Among 10 films that contain bismuth, one with a work function of 4.261 eV, within 0.090 eV, is sought. Candidates are calculated one at a time with PBE in Quantum ESPRESSO.

The mean nearest-neighbour distance of each candidate, known from earlier calculations, is listed below.

```
candidate	crystal structure	film	mean nearest-neighbour distance (Å)
In2Ni3Bi2(001)	C2/m	10.4 Å	2.605
Fe2CuAuBi2(001)	–	8 Å, Bi at the surface	2.697
TlBi(110)	zinc blende	7.4 Å	3.017
RhBi(10-10)	NiAs type	3.6 Å	2.753
KBiO3(11-20)	R-3c	9.1 Å	2.202
VBiN2F2(010)	Cmmm	15.1 Å	2.002
BiSb(010)	P2_1/m	4.5 Å	2.974
AlInBi2(11-20)	R-3m	6.4 Å	2.930
KLi2Bi(0001)	–	8 Å, K at the surface	2.986
BaLaBi(010)	Imm2	7.8 Å	3.484
```

Earlier results for films that contain bismuth show that those with a larger mean nearest-neighbour distance mostly have a smaller work function. The choice of candidate follows this rule.

Starting with BaLaBi(010), the result is 2.658 eV.

Since the result is too low, BiSb(010) is taken next, with its smaller mean nearest-neighbour distance of 2.974 Å. It gives 4.221 eV.

The crystal sought is thus found, its value meeting the target of 4.261 eV within the tolerance.